The aim here is to find the strain along [0001] under uniaxial stress at which the density of In2O3 (R-3c) reaches 7.303 g/cm³, to within 0.010 g/cm³. This was done with calculations using PBEsol in GPAW 26.7.0. The calculations were limited to the settings -3, -1.5, 0, +1.5 and +3 %. Any answer therefore refers to one of these values rather than to a point in between.

A first run was made at 0 %, and the result is 7.254 g/cm³. It is known that stretching a crystal usually lowers its density. As the result up to this point was too low, this pointed towards -3 %, which gave 7.360 g/cm³. A straight line through the last two runs reaches the target at about -1.4 %. The nearest available setting is -1.5 %, which gives 7.306 g/cm³. This lies close enough to the target of 7.303 g/cm³, and the search was therefore stopped after three runs.